Target: a linear thermal expansion coefficient at 300 K of 5.2 ×10⁻⁶/K, within 0.5 ×10⁻⁶/K. Candidates: 11 crystals of three elements. Each is calculated in turn with PET-OMAD-S in UPET.

For each candidate, the Debye temperature was calculated earlier. The table below collects these values.

| candidate | structure | elastic Debye temperature (K) |
|---|---|---|
| NiRu2Mo | P-6m2 | 435 |
| TaNbC2 | R-3m | 533 |
| B2PN | P3m1 | 1136 |
| YInCu2 | Heusler | 278 |
| Al2CuAu | P2/m | 322 |
| CaRh2Si2 | I4/mmm | 446 |
| CaRu2As2 | I4/mmm | 349 |
| BaRu2As2 | I4/mmm | 269 |
| VWN2 | P-6m2 | 638 |
| AlIn3P4 | P-4m2 | 320 |
| Y3InC | Pm-3m | 381 |

Among crystals of three elements, a higher Debye temperature mostly goes with a smaller linear thermal expansion coefficient at 300 K. Earlier results show this. The search uses it as a guide.

First, BaRu2As2 is tried. Its linear thermal expansion coefficient at 300 K is 10.9 ×10⁻⁶/K. The last result is too high. A crystal with a higher Debye temperature is next. This is TaNbC2, with a Debye temperature of 533 K. It gives 6.9 ×10⁻⁶/K. By a straight line through the last two points, the target needs a Debye temperature of about 645 K. Of the remaining crystals, VWN2 is closest with 638 K. It yields 5.3 ×10⁻⁶/K. The tolerance is met. This crystal is the result of the search.